Goal: a strain normal to the plane of -2.1 % for ScGaO3 (P6_3/mmc), within 0.2 %, by adjusting the biaxial strain in the (11-20) plane. Calculations: LDA, CP2K 2026.2. The only settings available for runs are -2.4, -1.2, +1.2 and +2.4 %.

I began with -2.4 % and got 2.6 %. The result so far is too high. Since a crystal that is stretched in a plane usually gets thinner across it, I moved to +1.2 %, which gives -1.1 %.

By a straight line through the two latest results the target lies at about +2.2 %. At +2.4 %, the closest available, I get -2.1 %. That meets the target: +2.4 %, with -2.1 %, after three runs.